**Search over strain along [0001] under uniaxial stress for a target uniaxial stress in LaScFeBiO6 (R3)**

At which strain along [0001] under uniaxial stress does the uniaxial stress of LaScFeBiO6 (R3) reach 0.7 GPa, within 0.2 GPa? Calculations with PBEsol in the unnamed code answer this question. For this search, the permitted settings are -1.5, -0.75, +0.75 and +1.5 % and no others.

A first run at -0.75 % results in -0.8 GPa. It is known that more stretching needs more tensile stress. As the current value is too low, the next setting is +0.75 %, and it gives 0.8 GPa. That is close enough to 0.7 GPa, so the search stops after two runs. Between the runs, interpolation gives about +0.656 % for exactly 0.7 GPa.